Which of these 10 crystals with the half-Heusler structure has an elastic constant C44 of 16.4 GPa, give or take 2.0 GPa? We work through them one by one with PET-OMAD-S runs in UPET. For a start, here is the volume per atom of each candidate from earlier calculations.

| candidate | volume per atom (Å³) |
|---|---|
| LiZnSb | 20.8 |
| LiGaC | 10.0 |
| NaSrSb | 36.0 |
| CaAuAs | 22.7 |
| ScCuSn | 19.4 |
| HfPdSi | 18.0 |
| TiNiSn | 16.9 |
| PtIrSi | 14.7 |
| InAuBi | 25.9 |
| MgNiBi | 19.7 |

Earlier results for crystals with the half-Heusler structure show that those with a larger volume per atom mostly have a lower elastic constant C44, which helps pick the next candidate.

1. First candidate: PtIrSi, with an elastic constant C44 of 59.9 GPa.
2. Since the value exceeds the target, the next candidate is InAuBi, whose volume per atom is larger at 25.9 Å³. Its result is 0.8 GPa.
3. A straight line through the last two results puts the target at a volume per atom of about 22.9 Å³. Of those left, CaAuAs (22.7 Å³) is closest, and it gives 15.9 GPa.

That settles it: this is the crystal we were looking for.